Searching among crystals of space group I-4m2 for a target maximum zone-centre phonon frequency without LO shift

To find a crystal with a maximum zone-centre phonon frequency without LO shift of 665.39 cm⁻¹, within 20.00 cm⁻¹, among 12 crystals of space group I-4m2, the candidates are calculated successively with PET-MAD-S 1.6 in UPET 0.3.1.

Earlier calculations provide the mean nearest-neighbour distance for every candidate, as given in the following table.

\begin{tabular}{lr}
\hline
candidate & mean nearest-neighbour distance (Å) \\
\hline
LiTa2SbN4 & 2.2020 \\
Hg3Pb2Se5 & 2.7681 \\
W4BS & 2.2778 \\
GaSb & 2.8444 \\
HfTi2TaN4 & 2.1510 \\
TiCuAgRu & 2.5665 \\
TiSiN & 1.9331 \\
Ge4Sn & 2.5309 \\
Si3GeSn2 & 2.5214 \\
YAl2InN4 & 2.0363 \\
MgZnGa & 2.5935 \\
SnBi2Te2S2 & 2.9063 \\
\hline
\end{tabular}

In earlier results for crystals of space group I-4m2, the mean nearest-neighbour distance and the maximum zone-centre phonon frequency without LO shift mostly move in opposite directions, those with a larger mean nearest-neighbour distance having a lower maximum zone-centre phonon frequency without LO shift. This serves as a guide to the choice.

The first candidate is Si3GeSn2, for which the maximum zone-centre phonon frequency without LO shift comes out as 368.51 cm⁻¹.

The result lies below the target. A candidate with a smaller mean nearest-neighbour distance is therefore selected, namely YAl2InN4, at 2.0363 Å, and its calculation yields 661.07 cm⁻¹.

This crystal is therefore the one sought, and the search ends.